For Ga4Te2SeS (P3m1), the in-plane stress should be 2.0 GPa, within 0.2 GPa. Which biaxial strain in the (0001) plane gives this? PBE+D3(BJ) calculations in the unnamed plane-wave code are used to find out. The choice of setting is limited to -2.4, -1.2, +1.2 and +2.4 %.

First run: +1.2 %. Result: 1.0 GPa. So far the value is too low. Since more stretching needs more tensile stress, we move to +2.4 %. The result is 2.0 GPa. This meets the target 2.0 GPa. No further runs are needed.